Selection from crystals of space group I-42m on the basis of band gap

For a set of 12 crystals of space group I-42m, a candidate with a band gap of 1.2 eV, within 0.1 eV, was sought. The calculations were performed with VASP and PBEsol, one candidate at a time.

The mean atomic mass of each candidate, which is already known, is listed in the following table.

| candidate | mean atomic mass (u) |
|---|---|
| Mg2AlCuTe4 | 81.19 |
| AlGaTl2Se4 | 102.67 |
| Li3NbO4 | 22.22 |
| KAg2PS4 | 51.76 |
| Hf4Si3GeS4 | 83.26 |
| CsAg2SbTe4 | 122.60 |
| MnIn2PbTe4 | 125.27 |
| ZnBePb2As4 | 98.56 |
| CdCu2GeS4 | 55.05 |
| Mg2AlAgS4 | 38.96 |
| Mg2GaCuSe4 | 62.22 |
| LiAlCd2Se4 | 71.83 |

Candidates were selected with the help of earlier results for crystals of space group I-42m, which show that a higher mean atomic mass mostly coincides with a smaller band gap. Initially, Mg2GaCuSe4 was calculated, and its band gap was found to be 1.0 eV. Since the value fell short of the target, CdCu2GeS4, with a lower mean atomic mass of 55.05 u, was calculated next, yielding 0.4 eV. The value for CdCu2GeS4 runs against the assumed trend and lies further from the target, which shows that more than the mean atomic mass is involved. Further candidates were considered. As the value was too low, KAg2PS4 was taken next because of its lower mean atomic mass of 51.76 u. A value of 1.2 eV was obtained. This crystal matches the target of 1.2 eV within the tolerance and was accordingly taken as the result of the search.